The question here is at which pressure the lattice parameter b of Si6GeC5 (Cm) comes to 3.122 Å, to within 0.004 Å. Calculations with PET-OMAD-S in UPET 0.3.1 are used to find it. Only the following settings can be computed: 0, 4, 8 and 12 GPa.

The first run, at 0 GPa, gives 3.144 Å. We know that pressure usually shortens the lattice parameters. With the current value too high, this points to 4 GPa as the next setting, and the run there gives 3.119 Å. That lies close enough to the target of 3.122 Å, and the search is complete after two runs.